## How the thickness of a film with (11-20) faces is chosen to give ZnGeN2 (R3m) a wanted mean nearest-neighbour distance

The task is to find the thickness of a film with (11-20) faces at which ZnGeN2 (R3m) has a mean nearest-neighbour distance of 1.836 Å, within 0.001 Å. For this, calculations are made with PET-OMAD-S in UPET. Runs are restricted to a fixed set of settings, namely 4.8, 6.4, 8.1 and 9.7 Å.

A value of 1.824 Å is found in the first run, which is made at 4.8 Å.

The first run was made at an end of the range, and the value obtained was too low. Only the settings on one side therefore remain, so 8.1 Å is tried next. It gives 1.847 Å.

The target is enclosed by the results at 4.8 Å and 8.1 Å. For this reason 6.4 Å, between them, is tried next. It gives 1.836 Å.

The target is therefore met within the tolerance, and the search ends here after three runs.